### Adjustment of pressure toward a set density for HfTi2MoN4 (P3m1)

This search sought the pressure giving HfTi2MoN4 (P3m1) a density of 8.89 g/cm³, within 0.01 g/cm³. All runs used PET-MAD-S 1.6 with UPET 0.3.1. Runs were possible only at 0, 1.5, 3, 4.5 and 6 GPa.

At 0 GPa, the first run gave 8.79 g/cm³. The last value came out too low. As pressure raises the density, the appropriate side was clear, and 1.5 GPa produced 8.84 g/cm³. A straight line through the last two runs reached the target at about 3.0 GPa. The nearest available setting, 3 GPa, gave 8.89 g/cm³. This was close enough to 8.89 g/cm³ to end the search. In total it took three runs.